This brief records a search for the biaxial strain in the (0001) plane that brings the density of Ti4C3N (R-3m) to 5.109 g/cm³, to within 0.009 g/cm³, using PBE as implemented in VASP. Results can be obtained at -2.25, -1.5, -0.75 and 0 %. Intermediate or additional settings are not available.

Starting at 0 %, the value obtained is 4.996 g/cm³. At this stage the result is too low. It is known that stretching a crystal usually lowers its density. The search therefore moves to -1.5 %, where the value is 5.111 g/cm³. The value is sufficiently close to the target of 5.109 g/cm³, and the search is complete after two runs. An interpolation between the runs places the exact value of 5.109 g/cm³ at approximately -1.474 %.